At which pressure does the volume per atom of Sr2HfTiO6 (P4/mmm) reach 12.771 Å³, within 0.040 Å³? We answer this with PBEsol calculations in VASP. For this question, the workflow performs runs at 0, 3, 6, 9 and 12 GPa and at no intermediate setting.

Starting at 12 GPa, the calculation gives 12.054 Å³. The value so far is too low. Since pressure lowers the volume per atom, the search moves to 6 GPa, which gives 12.391 Å³. A linear estimate from the last two runs puts the target near -0.8 GPa. We run at 0 GPa, the closest available setting, and obtain 12.784 Å³. The target of 12.771 Å³ is met within the tolerance, so no further run is needed.